Calculations with PBEsol in Quantum ESPRESSO 7.5 are used to find the share of Sb replaced by P at which AlSb (zinc blende) has a longitudinal speed of sound of 5.00 km/s, within 0.20 km/s. Calculations can be performed at 0, 25, 50, 75 and 100 % only.

Starting at 50 %, the run returns 5.74 km/s. The value is above the target, and the direction is not yet known. A second run is made at 100 %, giving 7.94 km/s. The last two runs define a straight line that meets the target at about 33 %. The nearest possible setting, 25 %, yields 5.14 km/s. With 5.14 km/s at 25 %, the target of 5.00 km/s is met after three runs.